The target is a minimum direct gap of 1.998 eV for SiC (zinc blende), within 0.060 eV. We calculate with PBE in VASP 6.6.1 to locate the thickness of a hydrogen-capped film with (110) faces that gives it. Runs are available at 4.6, 9.3, 13.9 and 18.6 Å and at no other setting.

A first calculation at 4.6 Å gives 2.864 eV. The opening run at the edge of the range returns a value above the target. That leaves settings on one side only, and 13.9 Å comes next, with a result of 1.752 eV. With the target between the values at 4.6 Å and 13.9 Å, we try 9.3 Å, between the two, and get 2.026 eV. The run at 9.3 Å gives 2.026 eV, which meets the target of 1.998 eV. The search takes three runs.